**Candidates from films that contain lanthanum for a given density of states near the Fermi level**

Goal: among 12 films that contain lanthanum, find one with a density of states near the Fermi level of 0.51 states/eV per atom (tolerance 0.06 states/eV per atom). Each candidate is calculated separately in SIESTA 5.4.2 at the revPBE level. Known mean nearest-neighbour distance values for the candidates, from earlier calculations:

| candidate | crystal structure | film | mean nearest-neighbour distance (Å) |
|---|---|---|---|
| LaCo2Ge2(101) | I4/mmm | 11.4 Å | 2.451 |
| La3Sc2InCu6(110) | – | 7 Å, Sc at the surface | 2.872 |
| SrLa(11-20) | – | 12 Å, Sr at the surface | 3.790 |
| La3InCu6Pd2(110) | – | 7 Å, Pd at the surface | 2.780 |
| Ba3SrLa(100) | – | 11 Å, La at the surface | 3.995 |
| LaInCu2(110) | – | 7 Å, In at the surface | 2.842 |
| Sr2CaLa3(11-20) | – | 12 Å, Ca at the surface | 3.743 |
| LaCuSbO(100) | P4/nmm | 8.2 Å | 2.441 |
| LaMgAlAu(110) | F-43m | 12.7 Å | 3.010 |
| La3InCu6Au2(110) | – | 7 Å, Au at the surface | 2.802 |
| BaSr2La3(11-20) | – | 12 Å, Ba at the surface | 3.788 |
| NaSr2La3(11-20) | – | 12 Å, Na at the surface | 3.591 |

Earlier results for films that contain lanthanum show that those with a larger mean nearest-neighbour distance mostly have a higher density of states near the Fermi level. This guides the choice.

Run 1 is Ba3SrLa(100). Result: 1.53 states/eV per atom.

The result is above target. Next comes LaMgAlAu(110), whose mean nearest-neighbour distance is smaller at 3.010 Å, and it gives 0.56 states/eV per atom.

Close enough to 0.51 states/eV per atom, so this crystal is the answer. Stopped after two runs.